Among 13 crystals that contain carbon, we look for one whose mean nearest-neighbour distance equals 2.124 Å within 0.010 Å. GPAW calculates the mean nearest-neighbour distance at the r2SCAN level for one candidate at a time. We have the mean atomic mass for all candidates in advance, as listed here.

| candidate | structure | mean atomic mass (u) |
|---|---|---|
| MgSc2C2 | P-6m2 | 27.65 |
| SiC | zinc blende | 20.05 |
| TiC | P6_3mc | 29.94 |
| TiWC | P3m1 | 81.24 |
| Ti3InC | Pm-3m | 54.09 |
| Si3SnC4 | P-43m | 31.38 |
| Si4GeC3 | P-43m | 27.63 |
| HfTaMoC3 | P3m1 | 81.90 |
| TaWC2 | P-6m2 | 97.20 |
| TiCrAlC | P-3m1 | 34.71 |
| Si2Ge5C | P-42m | 53.92 |
| NbC | P6_3/mmc | 52.46 |
| LiC | Immm | 9.48 |

Within crystals that contain carbon, a higher mean atomic mass mostly means a larger mean nearest-neighbour distance, as earlier results show. This trend steers the selection.

The first candidate is TaWC2, with a mean nearest-neighbour distance of 2.214 Å.

Above target. Next comes TiWC, with a lower mean atomic mass (81.24 u), and the result is 2.119 Å.

That result matches the target within the tolerance, and this crystal is the one the search looks for.